# Finding the biaxial strain in its plane at which ZrHf3Se8 (single layer) reaches a given ionisation energy

To find the biaxial strain in its plane that gives ZrHf3Se8 (single layer) an ionisation energy of 5.77 eV within 0.01 eV, I ran WC calculations in GPAW. The structures used here were relaxed beforehand with PBE. The setup allows runs at 0, +0.75, +1.5 and +2.25 % and at no other settings.

Run one, at 0 %: 5.56 eV. With the first run at the limit of the range giving a value that was too low, every remaining setting lies on one side of it. Next in line was +1.5 %, which gave 5.70 eV. The linear estimate from the last two runs is about +2.25 %. The closest setting available is +2.25 %, giving 5.77 eV. That is within the tolerance of the target, so the search ends here.